# Identifying, among crystals that contain phosphorus, a crystal with a specified band gap

Which of 9 crystals that contain phosphorus has a band gap of 0.786 eV, to within 0.060 eV? To answer this, the band gap is calculated with PBE+D3 in PySCF 2.15.1 for one candidate at a time. The crystal structures had been relaxed beforehand with PBE. The following table lists the candidates together with their known mean atomic mass.

| candidate | structure | mean atomic mass (u) |
|---|---|---|
| In2AsP | P3m1 | 83.9 |
| AlInAsP | Pmm2 | 61.9 |
| Al12SbAs9P2 | Pm | 49.2 |
| K2Cd2SbP | P3m1 | 76.0 |
| K3P | P6_3/mmc | 37.1 |
| AlGa3P4 | P3m1 | 45.0 |
| K2CdPbSbP | Pc | 91.8 |
| Ga2SbP | Pmn2_1 | 73.0 |
| Al2AsP | P3m1 | 40.0 |

Among crystals that contain phosphorus, a higher mean atomic mass has in earlier results mostly gone together with a smaller band gap. The search draws on this tendency.

The search begins with Al2AsP, whose band gap is calculated to be 1.779 eV. Since the value exceeds the target, the next candidate should have a higher mean atomic mass. The choice falls on Ga2SbP (73.0 u), which gives 0.000 eV. The last two results, joined by a straight line, point to a mean atomic mass of about 58.4 u. This is best matched among the remaining candidates by AlInAsP (61.9 u), for which the value is 0.896 eV. The search concluded without a result after three runs. Taken together with the guiding criterion, the computed values indicate a mean atomic mass between 61.9 u and 73.0 u for the sought crystal, but no untried candidate lies within that range. Of the crystals studied, AlInAsP came nearest, with 0.896 eV.